For NbB (Cmcm), runs with SevenNet-0 in SevenNet were used to locate the strain along [010] under uniaxial stress that gives a maximum zone-centre phonon frequency without LO shift of 592 cm⁻¹ ± 1 cm⁻¹. The search is restricted to the computed settings, namely -1, -0.5, 0, +0.5 and +1 %.

The run at 0 %, the first of the series, gives 582 cm⁻¹.

This is below the target. Since one run does not show which direction to take, a second run is made at +1 %, giving 574 cm⁻¹.

On a straight line through the last two results, the target lies at approximately -1.25 %. At -1 %, the closest available setting, the value is 592 cm⁻¹.

The search therefore ends, having required three runs in total.